# Finding the biaxial strain in the (001) plane that gives Zr4As4C (I4/mmm) the wanted density

To find the biaxial strain in the (001) plane that brings the density of Zr4As4C (I4/mmm) to 4.846 g/cm³, within a tolerance of 0.007 g/cm³, a sequence of PBEsol calculations was run with VASP. It should be kept in mind that the available settings are limited to -3.6, -2.4, -1.2 and 0 %.

The first run, at -3.6 %, gives 4.976 g/cm³.

The result so far was too high, and since stretching a crystal usually lowers its density, the next run used -1.2 %, which gave 4.872 g/cm³.

The previous step fell short, though in the correct direction, and a run at 0 % beyond it gives 4.843 g/cm³.

This value is within the tolerance of the target, so no further runs were needed, and the search was complete after three runs.

The runs described above are collected in the following table in the order in which they were carried out.

\begin{tabular}{lr}
\hline
strain (\%) & density (g/cm³) \\
\hline
-3.6 & 4.976 \\
-1.2 & 4.872 \\
0 & 4.843 \\
\hline
\end{tabular}